### Search over share of Hf replaced by Zr for a target band gap of HfO2 (P4_2/nmc)

The question addressed is at which share of Hf replaced by Zr the band gap of HfO2 (P4_2/nmc) reaches 3.924 eV, within 0.030 eV. This is answered by LDA calculations in GPAW. The structures used here had been relaxed beforehand with r2SCAN. Runs are possible at 0, 25, 50, 75 and 100 % and at no other settings.

A first run was made at 50 %, giving 4.173 eV. The result is too high. Since one run does not show which way to go, a second run was made at 100 %, giving 3.940 eV. This agrees with the target of 3.924 eV within the tolerance. The search is therefore completed, after two runs.